# Biaxial strain in the (001) plane as a means of setting the density of SiSn (Pmma)

At which biaxial strain in the (001) plane does the density of SiSn (Pmma) come to 4.36 g/cm³, within 0.01 g/cm³? This question is addressed by vdW-DF-C09 calculations performed with SIESTA. No settings other than 0, +1.2, +2.4 and +3.6 % were included in the calculations.

The first calculation, at +3.6 %, gives 4.31 g/cm³. The result to date is too low. It is established that stretching a crystal usually lowers its density, so the search continues with +2.4 %, for which a value of 4.36 g/cm³ is obtained. Agreement with 4.36 g/cm³ is thus achieved within the tolerance, concluding the search after two runs.